Calculations with PBEsol in VASP were used to find which of 11 crystals that contain silver has an effective hole mass of 1.51 mₑ, within 0.06 mₑ. We calculated one candidate at a time.

For each candidate, the minimum direct gap has been calculated previously. The values are collected below.

```
candidate   structure  minimum direct gap (eV)
SrAgSF         P4/nmm                    1.220
AlAgTe2         I-42d                    1.096
Mg3Ag2Te4       P-43m                    0.818
AlAgW2O8         C2/c                    1.881
CdAg2SiSe4        I-4                    0.672
Ta8Ag2O21        C2/m                    2.257
K2Ag2TeSe        P4mm                    0.505
GaInAg2O4        P2/m                    0.416
LiAgBrCl         P3m1                    2.101
Ag3AsSe3          R3c                    0.892
Ag2HIO           Pnma                    1.395
```

In earlier results for crystals that contain silver, crystals whose minimum direct gap is larger mostly have a larger effective hole mass. We rely on this trend when selecting candidates.

The first candidate was AlAgW2O8, with an effective hole mass of 1.84 mₑ. To lower the result, the next candidate needed a smaller minimum direct gap. SrAgSF, with 1.220 eV, gave 0.74 mₑ. The last result fell short of the target. We therefore moved to a larger minimum direct gap and calculated Ag2HIO (1.395 eV), obtaining 1.48 mₑ. It is therefore the crystal that was looked for. The search required three runs.